### Locating the biaxial strain in the (0001) plane at which MnZnTeO (P3m1) attains a required strain normal to the plane

This section describes a search for the biaxial strain in the (0001) plane at which the calculated strain normal to the plane of MnZnTeO (P3m1) equals 1.9 % within 0.2 %. All runs used PBE as implemented in CP2K. Runs are available at -2, -1, +1 and +2 % and at no other settings.

The initial setting of +2 % results in -1.7 %. Because a crystal that is stretched in a plane usually gets thinner across it, a result that is too low points towards -1 %. The calculation at that setting gives 0.9 %.

A linear estimate based on the last two points places the target near -2.2 %. We therefore ran at -2 %, the closest setting available, and obtained 1.8 %. With the target of 1.9 % now matched within the tolerance, the search ends after three runs.